Target density of states near the Fermi level for ScIn2AsP2 (P-6m2): search over pressure

The pressure is sought at which ScIn2AsP2 (P-6m2) has a density of states near the Fermi level of 0.201 states/eV per atom, to within 0.008 states/eV per atom. The density of states near the Fermi level is calculated with PBE using CP2K. The geometries used here had been relaxed with PBE+D3(BJ). Calculations are available only at the following settings: 0, 1.5, 3 and 4.5 GPa.

At 0 GPa, the first run yields 0.125 states/eV per atom. The first run used the extreme setting at one end of the available range, and its value was already too low. Only settings on one side of it could therefore raise the value, and the next run used 1.5 GPa, which gave 0.146 states/eV per atom.

Linear estimation from the last two runs places the target near 5.4 GPa. The closest available setting, 4.5 GPa, gives 0.225 states/eV per atom. The linear estimate from the last two runs is about 3.6 GPa. The run is made at 3 GPa, the nearest available setting, and gives 0.184 states/eV per atom. The search ends without a match. The settings 3 GPa and 4.5 GPa are adjacent, and their results bracket the target of 0.201 states/eV per atom, yet both fall outside the tolerance. The closest result, 0.184 states/eV per atom, belongs to 3 GPa. A straight line between the two results meets the target at approximately 3.6 GPa.